We determine the strain along [001] under uniaxial stress at which the band gap of Ge4Se3S (Pm) reaches 1.265 eV, within 0.008 eV, using HSE06@PBE calculations in GPAW. Prior to these calculations, the structures were relaxed with rev-vdW-DF2. Calculations are available only at -1, -0.5, 0 and +0.5 %.

The calculation at −1 %, the starting point, gives 1.323 eV. The first run sat at the edge of the available settings and exceeded the target. The search therefore moved inward to −0.5 %, where the result was 1.264 eV.

The target of 1.265 eV is thus met within the tolerance, and the search stops here. Between the runs, interpolation gives about −0.508 % for a value of exactly 1.265 eV.